The question is which of 14 crystals of space group P1 that contain sulfur has a formation energy of -0.3502 eV/atom, within 0.0300 eV/atom. The formation energy is calculated for one candidate at a time with PBEsol in VASP 6.6.1. The mean atomic mass is already known for every candidate, as listed below.

| candidate | mean atomic mass (u) |
|---|---|
| Al2Cu2TeSeS2 | 56 |
| Sn4Se7S | 88 |
| GeSnSeS3 | 61 |
| ZnCd2HgS4 | 77 |
| Li6Sb2Se3S3 | 44 |
| Li2SeC2SN2 | 22 |
| ZnHg2SeS2 | 102 |
| Zn6Te2Se3S | 76 |
| La3Y3TaNbS14 | 64 |
| Hg4TeSeS2 | 134 |
| Zn10TeSe3S6 | 61 |
| PdPt3Te2Se2S4 | 103 |
| AlGa3TeSeS2 | 63 |
| Cu2HgPbSeS3 | 89 |

Earlier results show that, for crystals of space group P1 that contain sulfur, those with a higher mean atomic mass mostly have a higher formation energy. The choice of candidates follows this.

Starting with AlGa3TeSeS2, the calculated formation energy is -0.4851 eV/atom.

That is too low, so the next candidate should have a higher mean atomic mass: Zn6Te2Se3S, with 76 u. It gives -0.4328 eV/atom.

Fitting a straight line to the last two results suggests a mean atomic mass of about 97 u. Among the remaining candidates, ZnHg2SeS2 (102 u) is nearest, and it gives -0.3623 eV/atom.

This crystal matches the target within tolerance, which ends the search.